This report covers a search for the pressure that gives SiO2 (rutile) a mean nearest-neighbour distance of 1.7961 Å within 0.0008 Å, based on rigid-ion Morse calculations in LAMMPS. No settings other than 0, 3, 6, 9 and 12 GPa can be run.

A first run at 0 GPa gives a value of 1.8118 Å.

The result so far is too high, and pressure usually brings the atoms closer together. On that basis the search continues with 6 GPa, which returns 1.8080 Å.

Not far enough yet. At 12 GPa, further along, the value is 1.7957 Å.

This is within tolerance of the target, and the search ends.